## Finding the number of layers that gave HfS2 (CdI2 type) a set electron affinity

Goal: an electron affinity of 5.530 eV (within 0.006 eV) for HfS2 (CdI2 type), to be reached by adjusting the number of layers. All runs used LDA in GPAW. The crystal structures had been relaxed with PBE+D3(BJ) before these calculations. The runs were limited to 1, 2, 3 and 5 layers. No other settings were possible.

Started at 1 layer. Result: 5.434 eV. The first run had used a setting at one end of the range, and its result was too low. Only settings on one side were left, so 3 layers came next. It gave 5.528 eV. The result lay within the tolerance, so the search stopped there.